### Finding the pressure at which Pb2TeS (P4/nmm) reaches a target lattice parameter a

The goal is a lattice parameter a of 4.323 Å for Pb2TeS (P4/nmm), within 0.006 Å, by adjusting the pressure. The runs below were done with r2SCAN in GPAW. Of all the settings one might want, only 0, 1.5, 3 and 4.5 GPa can actually be computed.

At 3 GPa the result is 4.361 Å.

So far the result is too high, and because pressure usually shortens the lattice parameters, the search moves to 4.5 GPa. That run gives 4.326 Å.

That counts as a match for the target, and the search is finished after two runs.